Our aim is to tune the strain along [11-20] under uniaxial stress until the transverse strain of ZnS (P6_3mc) equals 0.463 % within 0.060 %, with every step computed using PBEsol in the unnamed code. The settings available for the runs are limited to -2, -1, +1 and +2 %.

The search opens with a run at +2 %, and the result is −0.599 %. The result up to this point is too low. It is known that a crystal that is stretched in one direction usually shrinks across it, so the setting has to be shifted accordingly, and with −1 % the calculation gives 0.294 %. A straight line through the last two runs reaches the target at about −1.6 %. The nearest available setting is −2 %, and there the result is 0.587 %. In the end, no setting qualifies. The target of 0.463 % falls between the results for the adjacent settings −2 % and −1 %, and both lie outside the tolerance. The closest result belongs to −2 %, namely 0.587 %, and linear interpolation between the two indicates that the target would be met at about −1.6 %.

The table below lists all of the runs described above, in the order in which they were made.

\begin{tabular}{lr}
\hline
strain (\%) & transverse strain (\%) \\
\hline
2 & -0.599 \\
-1 & 0.294 \\
-2 & 0.587 \\
\hline
\end{tabular}